To find which of 10 films that contain antimony reaches an ionisation energy of 4.239 eV within 0.070 eV, calculations with r2SCAN in VASP are made candidate by candidate. The structures used here had been relaxed beforehand with PBEsol.

Values of the band gap for all candidates are available from earlier calculations and appear below.

```
candidate         crystal structure                     film  band gap (eV)
In3BiSb2(10-10)                   –  12 Å, Bi at the surface          0.631
CaZn2SbAs(11-20)               P3m1                    4.3 Å          1.792
Ga2BSb2As(100)                 Imm2                    4.0 Å          1.096
SrCuSb(11-20)              P6_3/mmc                    8.9 Å          1.058
Sb2AsS2(110)                   C2/m                    7.3 Å          1.248
Ga3SbAs2(010)                  Imm2                   18.6 Å          0.798
CdSb(001)                      Pbca                   17.1 Å          0.701
Si15Sb2N18(0001)                  –   7 Å, Sb at the surface          1.772
LiMgSb(110)            half-Heusler                    6.7 Å          0.529
Na2Mg2SbAs(110)                Pmma                    9.0 Å          1.353
```

For films that contain antimony, earlier results indicate that the ionisation energy is mostly higher where the band gap is larger. The search uses this as a guide. Calculated first, Sb2AsS2(110) gives 5.391 eV. That is too high, so a crystal with a smaller band gap comes next: LiMgSb(110), whose band gap is 0.529 eV. It gives 3.139 eV. Linear estimation from the last two results suggests a band gap of about 0.880 eV. Nearest among those left is Ga3SbAs2(010), with 0.798 eV, which gives 4.741 eV. Taking a straight line through the last two results, a band gap of about 0.714 eV should meet the target. This makes CdSb(001), at 0.701 eV, the next choice, and it gives 4.601 eV. Too high a result calls for a smaller band gap, and In3BiSb2(10-10), with 0.631 eV, gives 4.268 eV. The crystal thus meets the target within the tolerance, and the search ended.